Which of 15 crystals that contain chlorine has a band gap of 4.85 eV, within 0.20 eV? We calculate the band gap one candidate at a time with AM05 in SIESTA 5.4.2. The table below lists the formation energy for each candidate, taken from earlier calculations.

| candidate | structure | formation energy (eV/atom) |
|---|---|---|
| K4ICl3 | Pm-3m | -1.93 |
| Cd2AsCl | R-3m | -0.34 |
| MgZr2N3Cl | P4/mmm | -1.65 |
| CsS3Cl | R3m | -0.50 |
| NaCaLaCl6 | P312 | -2.42 |
| K2FeCuCl6 | P4/mmm | -1.23 |
| Cu2AgTeS3Cl | Cm | -0.14 |
| Ag3TeS3Cl | R3m | -0.11 |
| GeSnSbCl | Amm2 | -0.16 |
| AuSbAsCl | R3m | 0.03 |
| Tl2BiAsCl8 | Immm | -0.91 |
| Cd2SbCl | R-3m | -0.24 |
| BaLa2Cl8 | C2/m | -2.48 |
| Cs2GeSnCl6 | Pm | -1.58 |
| K2GeSnCl6 | Pm | -1.52 |

We let earlier results guide the choice: for crystals that contain chlorine, the band gap is mostly smaller where the formation energy is higher.

We start with Cu2AgTeS3Cl, which gives 0.83 eV.

That is too low, so we take a crystal with a lower formation energy: K4ICl3, with -1.93 eV/atom. It gives 4.75 eV.

That matches the target 4.85 eV within the tolerance, and the search stops at this crystal after two runs.